### The pressure at which SnSiO4 (C2) reaches the wanted effective electron mass

The question was which pressure brings the effective electron mass of SnSiO4 (C2) to 0.727 mₑ, give or take 0.020 mₑ. I answered it with PBEsol+D3(BJ) runs in GPAW. I didn't relax the structures with the method used here. They had been relaxed with PBE beforehand. Keep in mind that the settings are limited to 0, 1.5, 3 and 4.5 GPa.

I began with a run at 0 GPa. It came out at 1.086 mₑ. The first run used a setting at one end of the range, and its value was too high. So only settings on one side are left. Next I tried 1.5 GPa. It gives 0.871 mₑ. From the last two runs, a linear estimate gives roughly 2.5 GPa. So I ran 3 GPa, the nearest setting. That gave 0.720 mₑ. This lies within the tolerance of the target. The search took three runs.